**Point defects in crystals that contain aluminium: looking for a chosen defect formation energy**

This search covers 13 point defects in crystals that contain aluminium. The goal is a defect formation energy of 3.05 eV within 0.50 eV, and we calculate candidates one at a time using PBE in Quantum ESPRESSO.

Earlier calculations give the outward shift of the neighbours of each candidate, listed below.

```
candidate   crystal structure                                                               defect  mean outward shift of neighbours (Å)
CsAlO2                  Fd-3m                                         Al vacancy, cell of 31 atoms                                   0.3
LaYAl2O6                  R32                                         Al vacancy, cell of 39 atoms                                   0.1
AlPtMo6                  Pm-3                                  Pt-on-Al antisite, cell of 32 atoms                                   0.0
Al5GaIn2N8               P3m1                           Al vacancy (site 5 of 5), cell of 47 atoms                                   0.3
Al2O3                     R3m                           Al vacancy (6-fold site), cell of 34 atoms                                   0.3
AlInAs2                 P-4m2  As vacancy, +2% biaxial strain in the (001) plane, cell of 31 atoms                                  -0.1
KLaAl8                   C2/m                           Al vacancy (site 1 of 4), cell of 29 atoms                                  -0.4
Al2GaInO6               P-3m1                  O vacancy (next to 1 Al and 3 Ga), cell of 29 atoms                                   0.0
Zr10Al6O                P-31m                    Al-on-Zr antisite (site 3 of 3), cell of 34 atoms                                   0.0
AlRu                CsCl type                                  Al-on-Ru antisite, cell of 32 atoms                                   0.1
Al3AsP2                  P3m1                     P-on-Al antisite (next to 4 P), cell of 24 atoms                                   0.0
LaAl3Au                  I4mm                                         La vacancy, cell of 24 atoms                                   0.0
LiAlS2                   P3m1                                         Al vacancy, cell of 35 atoms                                   0.2
```

In earlier results for point defects in crystals that contain aluminium, the ones whose outward shift of the neighbours is larger mostly have a defect formation energy that is higher, so the outward shift of the neighbours is a useful guide here.

The search begins with the O vacancy in Al2GaInO6. Its defect formation energy is 5.08 eV. The result is too high, so the next outward shift of the neighbours should be smaller. The As vacancy in AlInAs2 has -0.1 Å. It gives 3.08 eV. That matches the target of 3.05 eV, and the search ends after two runs.